## Searching crystals of space group P3m1 that contain phosphorus for a given band gap

This page records a search among 11 crystals of space group P3m1 that contain phosphorus for a band gap of 0.494 eV (tolerance 0.050 eV). Each candidate was calculated individually with PBEsol as implemented in FLEUR. The crystal structures used here had previously been relaxed with r2SCAN. The following table gives the previously known mean atomic mass for every candidate.

| candidate | mean atomic mass (u) |
|---|---|
| AlB2SbP2 | 38.7 |
| Ta2ReMoP4 | 96.0 |
| In2SbP | 95.6 |
| AlIn3AsP3 | 67.4 |
| Ga3AsP2 | 57.7 |
| Al3SbAsP | 51.4 |
| Ga3SbAsP | 72.8 |
| Al2InAsP2 | 50.9 |
| AlGeP | 43.5 |
| Al2InP3 | 43.6 |
| In6As5P | 91.2 |

Within crystals of space group P3m1 that contain phosphorus, the mean atomic mass and the band gap have mostly moved in opposite directions in earlier results, those with a higher mean atomic mass having a smaller band gap. The next candidate is chosen accordingly.

For Ga3SbAsP, the first candidate, the calculated band gap is 0.000 eV. To raise the result, a candidate with a lower mean atomic mass is needed. Al3SbAsP, at 51.4 u, gives 0.447 eV. This is the crystal that was looked for, and the search concludes after two runs.